Using PBE in VASP 6.6.1, we determined the strain along [11-20] under uniaxial stress required for the volume per atom of TaNbCo6 (P-6m2) to equal 12.00 Å³ within 0.01 Å³. Runs are available at -1.5, -0.75, 0, +0.75 and +1.5 % and at no other settings.

The search started at 0 %, where the value obtained was 11.96 Å³. The current result was too low, and given that stretching a crystal usually gives it more volume, the appropriate next setting was +0.75 %. This run returned 12.00 Å³. The result is within the tolerance, and no further runs were needed. In total the search took two runs.